# Crystal selection by substitution energy among zinc-doped crystals that contain silicon

Using the unnamed code and PBEsol, the substitution energy is calculated for candidates from a set of 16 zinc-doped crystals that contain silicon, one at a time, until a value within 0.2 eV of 2.1 eV is found. Values of change in volume per atom for all candidates are available from earlier calculations and are given in the table.

```
candidate   crystal structure                                                               defect  change in volume (%)
Co3PtSi4                   R3                                           Zn-doped, cell of 32 atoms                 1.888
TiVSiGe                    Pm  Zn-doped, −0.8% biaxial strain in the (010) plane, cell of 24 atoms                 0.184
SiB3                     Imma                                           Zn-doped, cell of 64 atoms                 1.565
MnAl2Si              P6_3/mmc                                           Zn-doped, cell of 32 atoms                −0.098
VMo4Si2Ge              I4/mcm                                           Zn-doped, cell of 32 atoms                −0.238
SiO2                 P4_12_12                                           Zn-doped, cell of 24 atoms                 2.139
Pd2Pt2SiGe                 Cm                                           Zn-doped, cell of 36 atoms                 0.161
Ti2SiGe                  P2/m  Zn-doped, +1.5% biaxial strain in the (001) plane, cell of 24 atoms                −0.492
SiC                      P3m1                                           Zn-doped, cell of 40 atoms                 0.964
HfNi2Si2               I4/mmm                                           Zn-doped, cell of 25 atoms                 0.618
Cu2HgSiTe4              I-42m                                           Zn-doped, cell of 40 atoms                −0.986
CoNi2Si6                 Immm                                           Zn-doped, cell of 36 atoms                 0.445
ThRhSi3                  I4mm                                           Zn-doped, cell of 25 atoms                 0.456
Pt2Si                  I4/mmm                                           Zn-doped, cell of 24 atoms                 0.249
NbPt2Si3               Pmc2_1                                           Zn-doped, cell of 24 atoms                 0.565
NiIr2RuSi8               Cmmm                                           Zn-doped, cell of 24 atoms                 0.604
```

Earlier results for zinc-doped crystals that contain silicon show that those with a larger change in volume per atom mostly have a higher substitution energy. This guides the choice of candidates.

Starting with Zn-doped CoNi2Si6, the calculation yields a substitution energy of 0.6 eV. The value is too low. Zn-doped SiC, with its larger change in volume per atom of 0.964 %, is calculated next and yields 4.3 eV. The two most recent results, on a straight line, reach the target at a change in volume per atom of approximately 0.655 %. Calculated next: Zn-doped HfNi2Si2 (0.618 %), with 1.7 eV. Outcome: no match. Expected range of change in volume per atom, derived from the results so far and the search rule: 0.618 % to 0.964 %. Untried candidates within this range: none. Closest computed value: 1.7 eV, for Zn-doped HfNi2Si2. Runs performed: three runs.